### Which of the crystals that contain germanium reaches the wanted band gap?

We calculate the band gap of 11 crystals that contain germanium one by one with RPBE in ABINIT until one reaches 1.36 eV within 0.10 eV. A relaxation with PBEsol provides the crystal structures for these calculations.

We already know the mean atomic mass of all candidates, as the following table shows.

\begin{tabular}{lrr}
\hline
candidate & structure & mean atomic mass (u) \\
\hline
PbGeO3 & cubic perovskite & 65.57 \\
HfGeO4 & Cmmm & 52.52 \\
GeSnO4 & Cmmm & 42.56 \\
TiGe3O8 & C2/m & 32.81 \\
GeSnO3 & cubic perovskite & 47.87 \\
Si3GeO8 & C2 & 23.74 \\
GeSiO3 & cubic perovskite & 29.74 \\
Ge5Pb3 & P3m1 & 123.09 \\
SiGe & P3m1 & 50.36 \\
SiGe & I-4m2 & 50.36 \\
HfGeO3 & cubic perovskite & 59.82 \\
\hline
\end{tabular}

The search relies on earlier results for crystals that contain germanium, in which a higher mean atomic mass mostly comes with a smaller band gap.

First we calculate GeSnO3 and obtain 1.90 eV. To bring the value down, we take HfGeO3, a crystal with a higher mean atomic mass of 59.82 u. The result is 1.61 eV. The linear estimate through the last two points is a mean atomic mass of 70.12 u. The nearest candidate still open is PbGeO3, with 65.57 u. The result is 0.00 eV. The search ends without a match. The results so far and the rule that guides the search place the wanted crystal at a mean atomic mass between 59.82 u and 65.57 u, but none of the untried candidates falls in that range. The closest result is that of HfGeO3, at 1.61 eV.